We want to know at which share of Cd replaced by Mn the lattice parameter a of CdTe (zinc blende) comes to 6.480 Å, allowing 0.007 Å either way. HSE06 calculations in the unnamed plane-wave code will tell us. You can only run the calculation at the following settings: 0, 25, 50, 75 and 100 %.

Starting at 25 %, we obtain 6.519 Å. Too high so far. Since one run says nothing about the direction, we add a run at 75 %. It gives 6.447 Å.

The linear estimate from the last two runs is about 52 %. Of the available settings, 50 % is nearest. It gives 6.480 Å. That is close enough to the target of 6.480 Å, and we stop after three runs.